Using GPAW with PBEsol, we search for the strain along a shortest lattice vector under uniaxial stress that brings the film height of ZrHfTeO3 (single layer) to 5.64 Å within 0.01 Å. Calculations are available only at -1, 0, +1 and +2 %.

Starting from 0 %, the calculation gives 5.71 Å. With the result above the target and only one point available, a run at -1 % tests the direction. It returns 5.74 Å.

A linear estimate from the last two points places the target near +2.3 %. We run the closest setting, +2 %, and obtain 5.64 Å. No further adjustment is required, as this result meets the tolerance.